At which pressure does the volume per atom of In2CuSnO6 (P-6m2) reach 11.3 Å³, within 0.1 Å³? We answer this with PBEsol calculations in VASP 6.6.1. Only the settings 0, 5, 10 and 20 GPa can be computed, and the search is restricted to them.

Starting from 0 GPa, the calculation returns 12.5 Å³. The current result is too high, and pressure lowers the volume per atom. The search accordingly continues with 10 GPa and obtains 11.9 Å³.

A linear estimate from the last two runs puts the target near 20.0 GPa. We run at 20 GPa, the closest available setting, and obtain 11.3 Å³. The result is close enough to 11.3 Å³, and no further runs are needed.